Finding the thickness of a film with (110) faces that gives Ag (fcc) a chosen mean nearest-neighbour distance

We want to find the thickness of a film with (110) faces at which the mean nearest-neighbour distance of Ag (fcc) comes to 2.8408 Å, to within 0.0030 Å, and use EAM calculations in LAMMPS 22 Jul 2025 for this purpose. Runs exist for 4.4, 8.8, 13.2 and 17.6 Å and for no other settings, so the question has to be answered on this grid.

Our first run is at 17.6 Å. It gives 2.8546 Å. Since the first run, made at the end of the range, gave a value that was too high, every setting that could lower it lies on the same side. We take 8.8 Å next and find 2.8224 Å. With the target between the values at 8.8 Å and 17.6 Å, the next setting is 13.2 Å, between the two, and the result is 2.8429 Å. Since this lies within the tolerance, no further runs are needed. In total the search took three runs.